The mean nearest-neighbour distance of crystals of two elements: locating a match

Among 8 crystals of two elements, which one has a mean nearest-neighbour distance of 2.698 Å (within 0.030 Å)? We compute candidates singly with PBE+D3+SOC in SIESTA.

The mean atomic mass is known beforehand for every candidate, as the table shows.

| candidate | mean atomic mass (u) |
|---|---|
| K2Se (antifluorite) | 52.4 |
| CdI2 (P6_3mc) | 122.1 |
| KCl (rock salt) | 37.3 |
| AlAs (zinc blende) | 51.0 |
| AlP (zinc blende) | 29.0 |
| CdCl2 (P6_3mc) | 61.1 |
| AlN (zinc blende) | 20.5 |
| AlSb (zinc blende) | 74.4 |

For crystals of two elements, earlier results link a higher mean atomic mass mostly to a larger mean nearest-neighbour distance. We pick candidates with this in mind.

We start with CdI2, which gives 3.020 Å.

Since the value is too high, we choose AlSb, with a lower mean atomic mass of 74.4 u, and obtain 2.688 Å.

That matches the target 2.698 Å within the tolerance, and the search stops at this crystal after two runs.